Using LDA in Quantum ESPRESSO 7.5, I vary the biaxial strain in the (100) plane until the minimum direct gap of TaAlO4 (Cmmm) is 1.848 eV to within 0.010 eV. For this, I am restricted to runs at -1, 0, +1 and +2 %.

First setting tried: 0 %. Result: 1.812 eV. That is too low, and one run does not tell me which way to go, so I made a second run at −1 %. It gives 1.753 eV. The linear estimate from the last two runs is about +0.6 %. I used +1 %, the closest setting, and got 1.871 eV. Neither 0 % nor +1 % gets within tolerance of the target, although 1.848 eV lies between their results and they are adjacent settings. I note +1 % as the closest, with 1.871 eV. A straight line through both results crosses 1.848 eV at about +0.6 %.

Below is each run I described above, listed in the order of running.

```
strain (%)  minimum direct gap (eV)
0                             1.812
−1                            1.753
1                             1.871
```